### AlCu6Ge (Pmm2): setting the density through the choice of biaxial strain in the (100) plane

I searched for the biaxial strain in the (100) plane that gives AlCu6Ge (Pmm2) a density of 8.08 g/cm³, accepting a deviation of 0.02 g/cm³. All runs used r2SCAN with the unnamed code. Please keep in mind that only -2, -1, 0, +1 and +2 % can be computed. Intermediate settings are not accessible.

At 0 %, the calculation gives 8.18 g/cm³. Because stretching a crystal usually lowers its density, and the current value is too high, the appropriate next step is +1 %. The run there gives 8.08 g/cm³. With the result inside the tolerance, the search stops at this point.